Finding the thickness of a film with (101) faces that gives Ta2Co (I4/mcm) a chosen density of states near the Fermi level

We want to find the thickness of a film with (101) faces at which Ta2Co (I4/mcm) has a density of states near the Fermi level of 1.279 states/eV per atom, give or take 0.008 states/eV per atom. The runs use PBE in Quantum ESPRESSO 7.5. The choice is limited to 3.9, 5.8, 7.7 and 9.7 Å. Runs at other settings are not possible.

At 3.9 Å, the first calculation gives 1.302 states/eV per atom.

Because the first run already sat at the end of the range and came out too high, every remaining setting lies on one side of it. We therefore continued with 5.8 Å and obtained 1.283 states/eV per atom.

This is within the tolerance, so the search ends here.